Finding a wanted density among crystals of space group P4/mmm that contain tellurium

The search covers 14 crystals of space group P4/mmm that contain tellurium, with the goal of a density of 8.9 g/cm³ to within 0.2 g/cm³. Candidates are calculated one by one with PBE as implemented in VASP 6.6.1.

Before the search, the mean atomic mass of all candidates is known. The values are given below.

| candidate | mean atomic mass (u) |
|---|---|
| Mg3Te | 50.1 |
| Cd6Te | 114.6 |
| CdHg5Te6 | 156.7 |
| Mg2ZnTeS2 | 51.0 |
| Zn2BeTeS2 | 55.2 |
| WTe3Cl2 | 106.3 |
| Na6P2Te | 36.4 |
| Sn3Te | 120.9 |
| Pt3Te | 178.2 |
| Sb2Te4O | 110.0 |
| Mg3Te2O | 57.4 |
| SiTeS | 62.6 |
| MgTeF6 | 33.2 |
| MoTe5 | 122.3 |

Among crystals of space group P4/mmm that contain tellurium, a higher mean atomic mass has mostly gone with a higher density in earlier results, and the search makes use of this.

The search begins with Mg2ZnTeS2, and the calculation gives 3.7 g/cm³. The value falls short of the target. The next choice is Cd6Te, which has a higher mean atomic mass of 114.6 u, and the calculation gives 7.3 g/cm³. Drawing a straight line through the two most recent results points to a mean atomic mass near 142.9 u. Among the crystals left, CdHg5Te6, at 156.7 u, is nearest, and its result is 9.0 g/cm³. That result is within the tolerance, so this is the crystal that was sought.